The aim is to find the pressure at which Ta3Re7 (P3m1) has a mean nearest-neighbour distance of 2.707 Å, to within 0.001 Å. I use PBEsol in VASP. Runs are available at 0, 2, 4 and 6 GPa and at no other settings.

I start at 0 GPa and obtain 2.711 Å. So far the result is too high. Because pressure usually brings the atoms closer together, the next run used 4 GPa. It gives 2.703 Å. The linear estimate from the last two runs is about 2.0 GPa. I run the closest setting, 2 GPa, and get 2.707 Å. The value is close enough to 2.707 Å, so I end the search after three runs.